## Determination of the biaxial strain in the (001) plane at which Pt3IrSi4 (Pm) attains a target density

It was to be determined at which biaxial strain in the (001) plane the density of Pt3IrSi4 (Pm) comes to 12.553 g/cm³ within 0.020 g/cm³. Calculations were performed with VASP 6.6.1 at the PBE level. Only the settings -2.25, -1.5, -0.75 and 0 % can be used for the runs.

A first calculation was made at -1.5 %, yielding 12.447 g/cm³. So far the result is too low. It is known that stretching a crystal usually lowers its density. Accordingly, -2.25 % is chosen as the next setting, and 12.551 g/cm³ is obtained. The target of 12.553 g/cm³ is thus met within the tolerance, and the search is ended after two runs.